We search for the pressure that brings the mean nearest-neighbour distance of MoB (I4_1/amd) to 2.080 Å, within 0.001 Å, using SCAN+rVV10 calculations in VASP. Calculations are available only at 0, 2, 4 and 6 GPa.

Starting at 0 GPa, the result is 2.083 Å.

The value so far is too high. Since pressure usually brings the atoms closer together, the next setting is 2 GPa, which gives 2.080 Å. This lies within the tolerance, and the search is complete.